Which biaxial strain in the (0001) plane gives FeNi3 (R-3m) a strain normal to the plane of 0.99 %? A deviation of up to 0.10 % is accepted. The strain normal to the plane is calculated with EAM in LAMMPS 22 Jul 2025. Calculations can be done for -2, -1, +1 and +2 % and for no other setting.

A first calculation at +2 % gives -1.04 %. Current value: too low. Because a crystal that is stretched in a plane usually gets thinner across it, we move to +1 %. Result: -0.52 %. The linear estimate from the last two runs is about -1.9 %. We take -2 %, the nearest available, and obtain 1.00 %. That is within the tolerance, so no further run is needed. Total: three runs.